# Which of the crystals that contain nitrogen has the wanted minimum direct gap?

In this exercise, the minimum direct gap of 13 crystals that contain nitrogen is calculated one at a time with PBE+D3 in VASP until one comes within 0.20 eV of 2.88 eV. From earlier calculations, the volume per atom is already known for each candidate:

\begin{tabular}{lrr}
\hline
candidate & structure & volume per atom (Å³) \\
\hline
SnH5CI3N2 & Amm2 & 21.0 \\
GaInN2 & R-3m & 11.2 \\
ZnSiN2 & R-3m & 8.6 \\
GaAlN2 & Pmc2\_1 & 11.0 \\
GaIn2N3 & P-3m1 & 11.7 \\
MgGeN2 & P3m1 & 12.1 \\
Al3Ga2InN6 & P31m & 11.6 \\
ZnSiN2 & R3m & 10.6 \\
BN & zinc blende & 5.9 \\
AlBPN & P-6m2 & 14.9 \\
MgSiN2 & R3m & 10.9 \\
ZnGeN2 & R-3m & 9.7 \\
Si3N4 & P6\_3/m & 10.5 \\
\hline
\end{tabular}

Among crystals that contain nitrogen, earlier results show that a larger volume per atom mostly goes with a smaller minimum direct gap. We use this to choose the next candidate. Starting with GaInN2, the result is 0.61 eV. That is too low, so the next candidate should have a smaller volume per atom: ZnSiN2 (R-3m), with 8.6 Å³. It gives 2.83 eV. Here the search ends, since this is the crystal we wanted.